Tuning of the mean nearest-neighbour distance of ZnS (wurtzite) by pressure

Sought is the pressure at which ZnS (wurtzite) has a mean nearest-neighbour distance of 2.2779 Å, within 0.0040 Å. Calculations with LDA in CP2K 2026.2 are used. The settings available for runs are limited to 0, 2.5, 5 and 10 GPa.

The calculation at 0 GPa yields 2.2986 Å.

It is known that pressure usually brings the atoms closer together. With the current value too high, 5 GPa was therefore chosen next, and 2.2599 Å was obtained.

Linear estimation from the last two runs gives about 2.7 GPa. The run is made at 2.5 GPa, the closest available, with the result 2.2780 Å.

This is within the tolerance, and the search ends.